# The volume per atom across crystals of space group P2/m and the search for a match

We searched 8 crystals of space group P2/m for a volume per atom of 21.080 Å³ (within 0.200 Å³). The volume per atom of each candidate was computed in turn with PBE+D3(BJ) in VASP 6.6.1.

We start from the mean atomic mass, known in advance for all candidates:

```
candidate,mean atomic mass (u)
HfReSe4,113.43
Bi4Se3S3,116.90
HfTiSe2S2,74.74
NbSnTe2Se2,104.13
Pt3SnSe6S2,103.49
TaPtSe4,115.32
GeSeS,61.22
Hf2PtSnS8,77.27
```

Earlier results for crystals of space group P2/m show that those with a higher mean atomic mass mostly have a larger volume per atom, and we use this to guide the choice among them.

The search starts with GeSeS, which gives 20.841 Å³. Since the value is too low, the next candidate should have a higher mean atomic mass. We chose Hf2PtSnS8, with 77.27 u, and found 20.987 Å³. This is within the tolerance of the target value, so this crystal is the one we were looking for, found after two runs.